# Matching a required maximum zone-centre phonon frequency without LO shift within crystals of space group Fm-3m

Among 13 crystals of space group Fm-3m, the aim is a maximum zone-centre phonon frequency without LO shift of 772.6 cm⁻¹ (tolerance 20.0 cm⁻¹). Candidates are calculated one by one using SevenNet-0 in SevenNet. Below, each candidate is given with its bulk modulus from prior calculations.

```
candidate,bulk modulus (GPa)
BaTi2SnO6,163
BaSrRu2O6,142
Ca2TiRuO6,170
La2ScAlO6,171
Ba2NaRuO6,77
SrHfRu2O6,195
Ba2ZrRuO6,157
BaCaSn2O6,140
K2TaSbO6,151
SrZrRu2O6,202
K2TaNbS6,67
HfNbCl6,36
K2NiAgF6,63
```

Among crystals of space group Fm-3m, previous calculations indicate that those with a higher bulk modulus tend to have a higher maximum zone-centre phonon frequency without LO shift. The search uses this trend.

The first candidate is Ca2TiRuO6, with a maximum zone-centre phonon frequency without LO shift of 823.6 cm⁻¹. The result exceeds the target. We turn to K2TaSbO6, whose bulk modulus is lower at 151 GPa, and obtain 809.0 cm⁻¹. To lower the result, the search moves to a lower bulk modulus with BaCaSn2O6 (140 GPa), which gives 775.5 cm⁻¹. No further candidates need to be examined, since this crystal meets the tolerance.